This page tracks a search for the strain along [11-20] under uniaxial stress that brings the volume per atom of Bi2Te2Se (R-3m) to 34.161 Å³ within 0.020 Å³, with each run done in the unnamed plane-wave code at the rVV10 level. Only the settings 0, +1.5, +3 and +4.5 % are available for runs, so the search is limited to these.

At 0 %, the first calculation yields 34.001 Å³.

Our current value is too low. Physics points the way here: stretching a crystal usually gives it more volume. Following that, we moved to +1.5 % and obtained 34.156 Å³. This lies within the tolerance of the target, so the search ends here, after two runs.